At which strain along [001] under uniaxial stress does the volume per atom of Al3BSb4 (P-43m) reach 26.67 Å³, within 0.01 Å³? Calculations with PBE in the unnamed code can answer this. Runs were possible at a fixed set of settings only. These were -3, -2, -1 and 0 %.

We start at 0 %. The result is 26.95 Å³. The search tries -2 % next and gets 26.76 Å³. The reason for this choice is simple. The value was too high, and stretching a crystal usually gives it more volume. Fitting a straight line to the last two runs gives about -2.9 %. So the next run is at -3 %. It gives 26.67 Å³. The target is reached at -3 %, where the result is 26.67 Å³.